### Locating the share of B replaced by Al at which BN (P-6m2) attains a prescribed volume per atom

Calculations with rev-vdW-DF2 in CP2K 2026.2 are used to determine the share of B replaced by Al at which BN (P-6m2) attains a volume per atom of 10.53 Å³, to within 0.10 Å³. The search is confined to the settings 0, 33.3, 50, 83.3 and 100 %, since these are the only ones at which a run can be made.

A first calculation at 83.3 % yields 12.13 Å³. As the result is too high and one run is not enough to tell the direction, we try 33.3 % next, which gives 10.15 Å³. The last two runs, joined by a straight line, suggest that the target is reached at about 43 %. We therefore take 50 %, the nearest setting, and obtain 10.89 Å³. Although the results for 33.3 % and 50 %, which are neighbours among the available settings, bracket 10.53 Å³, neither falls within the tolerance, and the search closes without success. The closer result belongs to 50 %, at 10.89 Å³, and a linear interpolation places the target at roughly 42 %.